Question: at what biaxial strain in the (010) plane does the in-plane stress of BN (Fmm2) reach 4.839 GPa, within 1.000 GPa? I answered this with LDA calculations in ABINIT 10.8.3. Only -1, -0.5, +0.5 and +1 % can be run, and nothing in between.

First run, at −1 %: −11.797 GPa. Current result: too low. More stretching needs more tensile stress, so the correction points one way, and −0.5 % is the next run. It gives −5.753 GPa. From a linear estimate the target lies at about +0.38 %, so next is +0.5 %, the closest available. It gives 5.495 GPa. That is close enough to 4.839 GPa to be within the tolerance, so no further runs are needed.